The question addressed is which pressure gives CaZrO3 (cubic perovskite) a lattice parameter a of 4.0207 Å to within 0.0020 Å. The answer comes from a series of LDA calculations in GPAW. Runs are possible only at the following settings: 0, 1.5, 3 and 4.5 GPa.

Starting at 0 GPa, the workflow obtains 4.0493 Å.
The value obtained so far is too high. Because pressure usually shortens the lattice parameters, the search moves to 1.5 GPa, which gives 4.0381 Å.
From the last two points, a linear estimate places the target at roughly 3.8 GPa. The run at 4.5 GPa, the closest setting on offer, returns 4.0169 Å.
Since the results at 1.5 GPa and 4.5 GPa bracket the target, the workflow continues at 3 GPa, which lies between them, and obtains 4.0273 Å.
The search ends without a setting that satisfies the tolerance. Its best result comes from 4.5 GPa, at 4.0169 Å. Since the target of 4.0207 Å falls between the values for the adjacent settings 3 GPa and 4.5 GPa, a linear estimate between them puts the matching setting near 4.0 GPa.